The strain along [110] under uniaxial stress required for the volume per atom of Fe6CoPt (P4/mmm) to reach 12.29 Å³, within a tolerance of 0.01 Å³, is located by a series of PBE runs in VASP 6.6.1. No settings other than -3, -2, -1 and 0 % were available for the calculations.

An initial run at 0 % yields 12.32 Å³.

-1 % was tried next, because the value so far was too high and stretching a crystal usually gives it more volume. It gave 12.29 Å³.

This satisfies the target of 12.29 Å³: at -1 %, a value of 12.29 Å³ is obtained after two runs.